The task is to find which of 10 crystals that contain selenium has an effective electron mass of 1.334 mₑ, within 0.040 mₑ. The effective electron mass is calculated for one candidate at a time, with MS2 in VASP.

Earlier calculations supply the minimum direct gap. The table gives it for every candidate.

| candidate | structure | minimum direct gap (eV) |
|---|---|---|
| Mg5PbSe3S3 | Cm | 2.66 |
| Cd4TeSeS2 | Cm | 0.78 |
| ZnSe | R3m | 1.73 |
| Cs2SnSe3 | C2/m | 2.32 |
| K3NaSe2O6 | P-3 | 4.97 |
| Mg3CdTe2Se2 | Pmmm | 0.59 |
| ZnCdSe2 | P-4m2 | 1.14 |
| Mg4HfTiSe8 | P222_1 | 0.97 |
| CdPbSe2 | P-4m2 | 1.29 |
| Cd5Te2Se2S | Imm2 | 0.81 |

Earlier results for crystals that contain selenium show a trend. Those with a larger minimum direct gap mostly have a larger effective electron mass. This guides the choice. The rule applies only to crystals that contain selenium. The first candidate is Cd4TeSeS2. Its effective electron mass comes out at 0.111 mₑ. Too low. The next pick is K3NaSe2O6, whose minimum direct gap is larger, at 4.97 eV. The result is 1.342 mₑ. That is the crystal looked for. No further candidates are needed.